The task is to find, among 11 crystals of three elements, a crystal whose formation energy is -0.84 eV/atom within 0.06 eV/atom. Each candidate is calculated in turn with PBE+U, using VASP.

From earlier calculations, the candidates have the following volumes per atom:

```json
[
  {"candidate": "MnFe2O3 (Cmmm)", "volume per atom (Å³)": 10.93},
  {"candidate": "GdAl9Ni3 (R32)", "volume per atom (Å³)": 16.27},
  {"candidate": "MnGaF5 (Cmcm)", "volume per atom (Å³)": 13.64},
  {"candidate": "Gd3AuB4 (Immm)", "volume per atom (Å³)": 16.98},
  {"candidate": "K2Mn8O17 (C2/m)", "volume per atom (Å³)": 12.85},
  {"candidate": "Gd4Mn2P5 (P-3m1)", "volume per atom (Å³)": 20.55},
  {"candidate": "Rb2Co6O7 (Pnnm)", "volume per atom (Å³)": 13.88},
  {"candidate": "Gd4Pd4Ge3 (C2/c)", "volume per atom (Å³)": 20.75},
  {"candidate": "EuNi4Ge2 (P4_2/mnm)", "volume per atom (Å³)": 14.79},
  {"candidate": "Eu4Rh7Pb6 (Im-3m)", "volume per atom (Å³)": 22.51},
  {"candidate": "Eu4LuHg24 (I-43m)", "volume per atom (Å³)": 26.96}
]
```

Among crystals of three elements, a larger volume per atom mostly goes with a higher formation energy, as earlier results show. The search uses this to pick candidates.

1. We start with MnGaF5 and obtain -2.94 eV/atom.
2. The value falls short of the target. A crystal with a larger volume per atom is next, Eu4LuHg24 with 26.96 Å³, and it gives -0.22 eV/atom.
3. A straight line through the last two results puts the target at a volume per atom of about 23.92 Å³. Of the remaining candidates, Eu4Rh7Pb6 comes nearest, at 22.51 Å³, and gives -0.30 eV/atom.
4. Above the target: the next choice is Gd4Pd4Ge3, with a smaller volume per atom of 20.75 Å³, giving -0.87 eV/atom.

Its value matches the target of -0.84 eV/atom within the tolerance, so this is the crystal we were looking for.